The question was at which biaxial strain in the (0001) plane the strain normal to the plane of CoCu6Pt (P-6m2) comes to -0.531 %, within 0.100 %. We answered it with MACE-MPA-0 calculations in MACE 0.3.16. Runs can be performed at -1.5, -0.75, +0.75 and +1.5 %, and at no other setting.

A first calculation at -1.5 % yielded 1.040 %.

So far the result is too high. It is known that a crystal that is stretched in a plane usually gets thinner across it. The search therefore moves to -0.75 %. There the value is 0.518 %.

A straight line through the last two runs reaches the target at about +0.76 %. The nearest available setting is +0.75 %, which gave -0.527 %.

This lies within the tolerance of the target value. No further runs are needed.